# Finding a target volume per atom within crystals that contain molybdenum

Using LDA in SIESTA 5.4.2, I calculate the volume per atom of 12 crystals that contain molybdenum one at a time until one gives 23.1 Å³ within 0.4 Å³. For all candidates, the mean atomic mass is known in advance:

```
candidate   structure  mean atomic mass (u)
WMo3Te8          Pmm2                 124.4
Mo2Te3Se        P-6m2                 108.9
AlRu2Mo       Heusler                  81.3
MoTe2          P2_1/m                 117.0
Mo2Te3Se         P3m1                 108.9
NbWMo2Se8        Pmm2                  91.7
NbMo3Se4S4         Pm                  68.7
NbMo3S8          Pmm2                  53.1
Mo2SeS3            Cm                  61.2
AgPtMo2          Pmm2                 123.7
NbW2MoSe8        Imm2                  99.0
TaVWMoO11         R3m                  45.8
```

In earlier results for crystals that contain molybdenum, the volume per atom mostly rises with the mean atomic mass, so a higher mean atomic mass points to a larger volume per atom. I picked candidates on that basis.

1. AlRu2Mo comes first, and its volume per atom is 13.7 Å³.
2. The result is too low. I move to a higher mean atomic mass and try WMo3Te8 (124.4 u), which gives 24.2 Å³.
3. A linear estimate from the last two results points to a mean atomic mass near 119.9 u. The closest remaining candidate is MoTe2, at 117.0 u, which gives 24.5 Å³.
4. Contrary to the rule of thumb, MoTe2 took the value further from the target. The mean atomic mass clearly does not decide everything, and I go on. To bring the value down, I pick Mo2Te3Se (P-6m2), with a lower mean atomic mass (108.9 u), and get 22.9 Å³.

So this crystal is the one I was looking for, found after four runs.